Matching a required formation energy within crystals of space group F-43m

The formation energy is to be calculated, candidate by candidate, for 14 crystals of space group F-43m until one matches -0.5108 eV/atom within 0.1000 eV/atom. All runs use PBEsol in VASP. Previous calculations provide the following values of mean nearest-neighbour distance for the candidates:

| candidate | mean nearest-neighbour distance (Å) |
|---|---|
| MgSc4ZnS8 | 2.430 |
| KCaZrTaO6 | 2.165 |
| BaNaHfBiO6 | 2.228 |
| NbV4Mo | 2.617 |
| CuAgPdSb | 2.770 |
| TiGaFeCo | 2.481 |
| MnGa4FeO8 | 1.997 |
| GaAlN2 | 1.908 |
| TaNbCo4 | 2.479 |
| ReTeS | 2.487 |
| SmScIr4 | 2.778 |
| SrCaScGeO6 | 2.068 |
| MgSc4NiO8 | 2.033 |
| BeWO4 | 1.642 |

Guided by earlier results for crystals of space group F-43m, in which the formation energy is mostly higher where the mean nearest-neighbour distance is larger, the search proceeds accordingly. The search begins with SrCaScGeO6. Its calculated formation energy is -2.6710 eV/atom. To raise the result, the search moves to a larger mean nearest-neighbour distance with CuAgPdSb (2.770 Å), which gives -0.0625 eV/atom. A linear estimate from the last two results places the target near a mean nearest-neighbour distance of 2.649 Å. The closest remaining candidate, NbV4Mo at 2.617 Å, yields -0.0425 eV/atom. The result for NbV4Mo moved away from the target, against the rule of thumb, so mean nearest-neighbour distance does not account for everything. Since the value lies above the target, we choose TiGaFeCo, a crystal with a smaller mean nearest-neighbour distance (2.481 Å). It returns -0.5467 eV/atom. This crystal meets the target of -0.5108 eV/atom within the tolerance, so the search stops here.